The question here is which strain along [0001] under uniaxial stress brings the uniaxial stress of HfTaVC3 (P-3m1) to −5.784 GPa, with a tolerance of 0.700 GPa. The runs were done with PBE in VASP. We can run the calculations at -1.6, -0.8, +0.8 and +1.6 %, and at no other settings.

The first run, at −0.8 %, gives −3.574 GPa.

Our value is too high. It is known that more stretching needs more tensile stress. Following that, we try −1.6 % and obtain −7.275 GPa.

No setting meets the target of −5.784 GPa. The neighbouring settings −1.6 % and −0.8 % give results on either side of it, but neither falls within the tolerance. The closer one is −1.6 %, with −7.275 GPa. A straight line between the two results reaches the target at about −1.28 %.